The target is a volume per atom of 15.0 Å³ for Nb4Zn3Al6Si3 (Pmm2), to within 0.1 Å³. Runs with PBEsol in GPAW at different values of the share of Zn replaced by Ag are used to locate it. The calculations are restricted to the following settings: 0, 33.3, 66.7 and 100 %.

A first calculation at 100 % gives a value of 15.8 Å³. With the first run at the extreme setting and its value too high, there is no room to move outward. The search proceeds with 33.3 % and obtains 15.3 Å³.

Since the result is closer but still short of the target, we continue to 0 %, which yields 15.0 Å³. The result is close enough to the target of 15.0 Å³, and the search stops after three runs.